Calculations with PET-OMat-S in UPET were performed for one candidate at a time, in order to identify among 9 crystals that contain phosphorus one whose maximum zone-centre phonon frequency without LO shift is 276.8 cm⁻¹, within 30.0 cm⁻¹.

Values of the mean nearest-neighbour distance, obtained in earlier calculations, are available for all candidates and are listed below.

```
candidate   structure  mean nearest-neighbour distance (Å)
La2ZnP2Te       P-6m2                                2.639
Li2PtP2O7        Imma                                1.654
YAlP2            P3m1                                2.465
InB4PN4           R3m                                1.682
BaLa3P3S        P-6m2                                2.951
Al5GaSb3P3         Cm                                2.467
B4As2PN         P-42m                                1.838
TaWMoP3          P3m1                                2.478
Sc2BeP2S        P-6m2                                2.315
```

In the search, use was made of the tendency, seen in earlier results for crystals that contain phosphorus, of a larger mean nearest-neighbour distance to go mostly with a lower maximum zone-centre phonon frequency without LO shift. For Li2PtP2O7, the first candidate, the calculation gave 1149.4 cm⁻¹. This result is too high, so a candidate with a larger mean nearest-neighbour distance was taken next: BaLa3P3S, with a mean nearest-neighbour distance of 2.951 Å. It gave 257.1 cm⁻¹. Since the result corresponds to the target of 276.8 cm⁻¹, this crystal was taken as the one sought.